# Searching crystals that contain yttrium for a chosen formation energy

Which of 9 crystals that contain yttrium has a formation energy of −2.0704 eV/atom, within 0.1000 eV/atom? We calculate the formation energy for one candidate at a time, with MACE-MPA-0 in MACE.

The mean nearest-neighbour distance of every candidate is known from earlier calculations. Here they are.

| candidate | structure | mean nearest-neighbour distance (Å) |
|---|---|---|
| YAu2 | I4/mmm | 3.026 |
| Y2HfTiO7 | C2/m | 1.969 |
| YTaWMo3 | R3m | 2.833 |
| YSc4N5 | C2/m | 2.245 |
| YCo4Ni | Cmmm | 2.476 |
| Y2GeSnO7 | Cm | 1.921 |
| YNi2Ge2 | I4/mmm | 2.515 |
| YSc3Ga3In2Sb9 | P31m | 2.914 |
| YGa5Co | P4/mmm | 2.626 |

Earlier results for crystals that contain yttrium show a pattern. Those with a larger mean nearest-neighbour distance mostly have a higher formation energy. We use this to choose the next candidate.

Our first choice is YTaWMo3. The calculated formation energy is 0.0907 eV/atom.

The result is too high. A crystal with a smaller mean nearest-neighbour distance should help. We choose Y2HfTiO7, at 1.969 Å, and get −3.5840 eV/atom.

The straight line through the last two results reaches the target at a mean nearest-neighbour distance of about 2.325 Å, and YSc4N5 (2.245 Å) is closest among those left. It gives −1.8827 eV/atom.

This search finds no crystal. The results so far suggest a mean nearest-neighbour distance between 1.969 Å and 2.245 Å. The rule of the search suggests the same. But no candidate left to try lies in that range. Of all results, YSc4N5 came closest, at −1.8827 eV/atom.